Among 14 crystals of space group R-3m, one is wanted with a maximum zone-centre phonon frequency without LO shift of 126.4 cm⁻¹, give or take 20.0 cm⁻¹. The maximum zone-centre phonon frequency without LO shift comes from MACE-MPA-0 calculations in MACE, run for one candidate at a time. Here are the candidates together with their volume per atom, as found in earlier calculations.

| candidate | volume per atom (Å³) |
|---|---|
| GaIn4N5 | 12.3 |
| Zr4HfO10 | 11.3 |
| Hf2Al3Pd | 17.2 |
| CaSi2 | 22.0 |
| Cs5AuSb2 | 46.3 |
| MgGa2P2 | 19.8 |
| Na2Li2TeO | 20.9 |
| Y3AlN4 | 13.2 |
| TiMo3 | 15.9 |
| HfTaNb2N4 | 11.2 |
| YSc2AlN4 | 11.6 |
| Zn2SbBr | 23.5 |
| GaBiN2 | 13.4 |
| LiAg3O2 | 17.2 |

For crystals of space group R-3m, earlier results point to a simple pattern: the volume per atom and the maximum zone-centre phonon frequency without LO shift tend to move in opposite directions. A larger volume per atom mostly means a lower maximum zone-centre phonon frequency without LO shift, and the choice follows from that. Starting with MgGa2P2, the calculation gives 285.7 cm⁻¹. To bring the value down, a crystal with a larger volume per atom is needed. Zn2SbBr, with a volume per atom of 23.5 Å³, gives 134.0 cm⁻¹. This crystal is within the tolerance, and the search is complete.